Candidates from crystals of space group P-6m2 with a target mean nearest-neighbour distance

Among 11 crystals of space group P-6m2, a mean nearest-neighbour distance of 2.7533 Å (tolerance 0.0400 Å) is sought. Each candidate is calculated in turn with SevenNet-l3i5 using SevenNet.

Known values of mean atomic mass for the candidates:

| candidate | mean atomic mass (u) |
|---|---|
| WMoC2 | 75.95 |
| MgAu4Ge | 147.47 |
| Ni4GeSn | 71.02 |
| Co6NiPt | 75.92 |
| Al2CuAuO4 | 47.31 |
| Y6ZnAg | 88.34 |
| TaReB4 | 68.40 |
| Y4SbAsS3 | 72.05 |
| Ta2Nb3C5 | 70.07 |
| Ti6BiSb | 77.24 |
| Ti6VSiC4 | 34.52 |

Earlier results for crystals of space group P-6m2 show that those with a higher mean atomic mass mostly have a larger mean nearest-neighbour distance. This guides the choice. Starting with TaReB4 gives a mean nearest-neighbour distance of 1.9459 Å. Too low. The next choice is MgAu4Ge, whose mean atomic mass is higher at 147.47 u. It yields 2.7326 Å. The target of 2.7533 Å is met by MgAu4Ge, at 2.7326 Å, after two runs.